### Searching crystals that contain tantalum for a target formation energy

Among 11 crystals that contain tantalum, we look for a formation energy of -1.17 eV/atom, with a tolerance of 0.10 eV/atom. The formation energy is calculated with MACE-MPA-0 in MACE, one crystal after another.

Here are the mean nearest-neighbour distances of the candidates, from calculations done before.

```json
[
  {"candidate": "KNaTaNbO6 (Pmm2)", "mean nearest-neighbour distance (Å)": 2.09},
  {"candidate": "TaW5 (Cmmm)", "mean nearest-neighbour distance (Å)": 2.75},
  {"candidate": "TaSbO5 (P1)", "mean nearest-neighbour distance (Å)": 1.95},
  {"candidate": "TaGaO4 (I4_1/amd)", "mean nearest-neighbour distance (Å)": 1.86},
  {"candidate": "Ta5CoMo4 (P4/mmm)", "mean nearest-neighbour distance (Å)": 2.76},
  {"candidate": "TaB2 (P6/mmm)", "mean nearest-neighbour distance (Å)": 2.01},
  {"candidate": "TaW2B6 (P6/mmm)", "mean nearest-neighbour distance (Å)": 1.98},
  {"candidate": "TiTaMo2 (P2/m)", "mean nearest-neighbour distance (Å)": 2.71},
  {"candidate": "Li5TaS5 (C2/m)", "mean nearest-neighbour distance (Å)": 2.45},
  {"candidate": "Ca2TiTaO6 (Fm-3m)", "mean nearest-neighbour distance (Å)": 2.14},
  {"candidate": "TaAl4W (Imma)", "mean nearest-neighbour distance (Å)": 2.68}
]
```

Among crystals that contain tantalum, a larger mean nearest-neighbour distance has in earlier results mostly gone with a higher formation energy, and we use this to pick the next candidate.

We start with TaAl4W, which gives -0.11 eV/atom. Too high, so we pick a smaller mean nearest-neighbour distance. For Li5TaS5, with 2.45 Å, we get -1.18 eV/atom. This crystal meets the target of -1.17 eV/atom, so the search stops after two runs.